To find which of 12 crystals of space group F-43m reaches a band gap of 0.84 eV to within 0.20 eV, candidates were calculated in turn using PBE as implemented in CP2K.

The candidates and their formation energy, as known from earlier calculations, are set out below.

<table>
<tr><th>candidate</th><th>formation energy (eV/atom)</th></tr>
<tr><td>KSrNbWO6</td><td>-2.5283</td></tr>
<tr><td>Na4WMoO8</td><td>-2.1394</td></tr>
<tr><td>MgZnAl4O8</td><td>-2.7806</td></tr>
<tr><td>MgZnAl4Se8</td><td>-0.8767</td></tr>
<tr><td>SrCaHfTiO6</td><td>-3.2423</td></tr>
<tr><td>MgZnAl4S8</td><td>-1.1266</td></tr>
<tr><td>TiTaCuRu</td><td>-0.1920</td></tr>
<tr><td>CsRbSnCl6</td><td>-1.5120</td></tr>
<tr><td>CaZrRuPbO6</td><td>-2.0494</td></tr>
<tr><td>CuRh2P2I2</td><td>-0.1626</td></tr>
<tr><td>NiPdRh4S8</td><td>-0.4463</td></tr>
<tr><td>TiAlWMo</td><td>-0.1189</td></tr>
</table>

For crystals of space group F-43m, earlier calculations indicate that the band gap is mostly smaller where the formation energy is higher. The search made use of this.

1. The search begins with CsRbSnCl6, which gives 2.46 eV.
2. The value being too high, the search turns to NiPdRh4S8, which has a higher formation energy (-0.4463 eV/atom). Its calculated value is 0.00 eV.
3. A linear estimate from the two latest results places the target near a formation energy of -0.8102 eV/atom. The nearest remaining crystal is MgZnAl4Se8 (-0.8767 eV/atom), which yields 1.40 eV.

The search ended without a match. Taken together, the results and the rule that guided the search place the sought crystal at a formation energy between -0.8767 eV/atom and -0.4463 eV/atom, yet none of the remaining candidates falls within that interval. The closest value obtained was that of MgZnAl4Se8, at 1.40 eV.